We wanted to find the strain along [0001] under uniaxial stress at which the band gap of Ga3InO6 (R3) came to 1.910 eV, within 0.008 eV, and answered this with PBE calculations in the unnamed code. Only -1.2, 0, +1.2 and +2.4 % were open to calculation, so the answer had to be chosen from among these values.

We began at 0 % and obtained 1.876 eV. Too low, but one run alone did not reveal which way to move. A run at +2.4 % followed and gave 1.761 eV. From the last two runs, a linear estimate put the target at about −0.7 %. The nearest setting we could use was −1.2 %. It gave 1.911 eV. With the result inside the tolerance around the target of 1.910 eV, the search finished after three runs.